Our goal is a crystal with an elastic constant C11 of 125 GPa, within 6 GPa, among 11 crystals that contain aluminium. With vdW-DF-cx in SIESTA, we calculate one candidate at a time until we find one.

From earlier calculations we know the volume per atom of each candidate, and these values are collected in the table that follows.

\begin{tabular}{lrr}
\hline
candidate & structure & volume per atom (Å³) \\
\hline
BaAlSiH & P3m1 & 20.739 \\
LiTiAlPd & F-43m & 14.383 \\
LiHfAlPd & F-43m & 15.622 \\
Sc2AlInN4 & P4/mmm & 11.152 \\
Al2PN & R3m & 15.321 \\
AlGa2Sb3 & I-4m2 & 29.700 \\
YAl3 & Cu3Au type & 19.113 \\
KNaAl2Te4 & I422 & 30.404 \\
Al2SbAs & P-4m2 & 26.489 \\
AlGa2As3 & I-4m2 & 23.627 \\
LiMgAl & half-Heusler & 21.581 \\
\hline
\end{tabular}

Earlier results for crystals that contain aluminium show that those with a larger volume per atom mostly have a lower elastic constant C11, and we use this to guide the choice of candidates.

1. Our first choice is LiHfAlPd. Its elastic constant C11 is 179 GPa.
2. Too high. A crystal with a larger volume per atom should bring us closer, so we try YAl3 with 19.113 Å³, which gives 160 GPa.
3. A straight line through the last two results puts the target at a volume per atom of about 25.544 Å³. Of the candidates left, Al2SbAs is closest, at 26.489 Å³. It gives 110 GPa.
4. A straight line through the last two results puts the target at a volume per atom of about 24.276 Å³. Nearest remaining: AlGa2As3 (23.627 Å³), which gives 128 GPa.

This crystal is therefore the one we were looking for, and the search ends here.